### Adjusting biaxial strain in the (001) plane to reach a chosen volume per atom in InPt3 (Cu3Au type)

Question: at which biaxial strain in the (001) plane does the volume per atom of InPt3 (Cu3Au type) reach 15.44 Å³, within 0.01 Å³? Calculations with LDA in GPAW are used to find out. Calculations are limited to -1.5, -1, -0.5 and 0 %.

Run 1, at −1.5 %, yields 15.36 Å³. Stretching a crystal usually gives it more volume. With the value too low, that points to −0.5 % as the next setting. Result: 15.47 Å³.

The last two runs, joined by a straight line, put the target near −0.77 %. Next is −1 %, the nearest available, with 15.42 Å³. Between −1 % and −0.5 % the result passes 15.44 Å³, yet both miss the tolerance. There is no setting in between. Best available: −1 %, giving 15.42 Å³. By a straight line between the two, the target would be reached at roughly −0.80 %.